## ZrN (rock salt): finding the thickness of a film with (110) faces that gives the wanted work function

The question here is which thickness of a film with (110) faces brings the work function of ZrN (rock salt) to 2.77 eV, within 0.02 eV. I ran PBE in VASP 6.6.1 to find it. The available runs cover 4.9, 6.5, 8.1 and 9.8 Å and nothing in between.

My first calculation is at 8.1 Å. It gives 2.94 eV. The result lies above the target. I do not yet know which way to go, so I try 9.8 Å, which gives 2.77 eV. This lies close enough to the target of 2.77 eV, and I stopped after two runs.